Target: a volume per atom of 16.86 Å³ within 0.70 Å³, among 11 crystals that contain aluminium. Each candidate is calculated in turn with SCAN in VASP 6.6.1. Mean atomic mass, already known, for each candidate:

| candidate | structure | mean atomic mass (u) |
|---|---|---|
| Al3Ru2 | P-3m1 | 57 |
| KAlF4 | I-4m2 | 24 |
| ScAlO3 | I4/mcm | 24 |
| TaAl | P-3m1 | 104 |
| Al3Ga2InP5N | Cm | 42 |
| AlGaInSb3 | P3m1 | 96 |
| Al3InO6 | R3 | 29 |
| AlAg | WC type | 67 |
| YAlAsP | R3m | 55 |
| AlCo | CsCl type | 43 |
| AlFeAsN | P3m1 | 43 |

For crystals that contain aluminium, earlier results link a higher mean atomic mass mostly to a larger volume per atom. The choice of candidates follows this.

Al3InO6 first. Its volume per atom comes out as 9.38 Å³. Below the target, so a higher mean atomic mass is tried next. Al3Ru2, at 57 u, gives 15.07 Å³. The last two results, joined linearly, point to a mean atomic mass of about 66 u. Of those left, AlAg is closest (67 u). Result 16.19 Å³. This crystal is the one looked for, and the search ends here.